# Selecting from crystals of space group Pm by transverse speed of sound

We searched 11 crystals of space group Pm for one with a transverse speed of sound of 2.63 km/s, within 0.06 km/s. Each candidate was calculated in turn with MACE-MPA-0 in MACE. The table lists the mean atomic mass of each candidate, which was already known.

```
candidate      mean atomic mass (u)
NaLiSc2Hf4O12                  51.3
Ti2V2Si3Ge                     44.3
PdPt2IrSi4                    100.1
ZrPt7Si8                      105.1
Mn3Ni3Sn2                      72.3
Hf2TiTaO8                      59.5
Co3NiSiGe                      56.0
MgCdSn2O4                      54.8
TaNbV2O10                      38.3
Ti3PtSi4                       56.4
CoNi2PdGe4                     71.7
```

The choice of candidates followed a trend from earlier results for crystals of space group Pm. In these, the transverse speed of sound mostly falls as the mean atomic mass rises.

1. The first candidate is Ti2V2Si3Ge. Its transverse speed of sound is 4.19 km/s.
2. To lower the result, we chose PdPt2IrSi4, whose mean atomic mass is higher (100.1 u). This gives 2.61 km/s.

Its value matches 2.63 km/s within the tolerance, so this crystal is the one we looked for.